Aim: a crystal among 12 crystals of two elements with a phonon-limited resistivity at 300 K of 31.20 μΩ cm, within 1.00 μΩ cm. Method: PBEsol in the unnamed plane-wave code, one candidate at a time. The table below lists the Drude plasma energy of each candidate, taken from earlier calculations.

| candidate | Drude plasma energy (eV) |
|---|---|
| PdSe (NiAs type) | 5.082 |
| PtRh (P4/mmm) | 9.233 |
| Ta3Mo (P4/mmm) | 8.191 |
| SrMg3 (Fm-3m) | 4.400 |
| TaBe2 (cubic Laves) | 3.212 |
| TaMo2 (P4/mmm) | 7.368 |
| YAu2 (I4/mmm) | 4.864 |
| NbMo2 (P-3m1) | 8.169 |
| Ta3Mo2 (I4/mmm) | 7.267 |
| Ag3Au (Cu3Au type) | 8.649 |
| Ir2W (Cmcm) | 4.421 |
| InPd3 (I4/mmm) | 5.683 |

Among crystals of two elements, a higher Drude plasma energy has mostly gone with a lower phonon-limited resistivity at 300 K in earlier results. I let this guide my choice. My first calculation is for Ta3Mo2. It gives 7.88 μΩ cm. Too low. The next candidate has a lower Drude plasma energy: TaBe2 (3.212 eV). The result is 39.34 μΩ cm. Linear estimate from the last two results: the target at a Drude plasma energy near 4.261 eV. The closest remaining candidate is SrMg3, with 4.400 eV, and it yields 26.20 μΩ cm. Outcome: no crystal found. The window for the Drude plasma energy set by the results and the search rule runs from 3.212 eV to 4.400 eV, and I have no untried candidate inside it. Closest result: SrMg3, 26.20 μΩ cm.